This section shows how the biaxial strain in the (001) plane needed for a band gap of 0.96 eV in K4Ag2BiAs (Amm2) can be found by calculation. We accept a deviation of 0.01 eV and use PBEsol in VASP. The available settings are limited to -1.5, 0, +1.5 and +3 %, and the answer must be sought among these.

To begin with, we try 0 %, and the result is 0.99 eV.

We are above the target, and from one result we cannot yet tell the direction. We therefore calculate at -1.5 % as well, with the result 1.02 eV.

The last two runs define a straight line, which crosses the target at approximately +1.5 %. At the nearest available setting, +1.5 %, we obtain 0.96 eV.

The result meets the target of 0.96 eV within the tolerance, and no further runs are needed.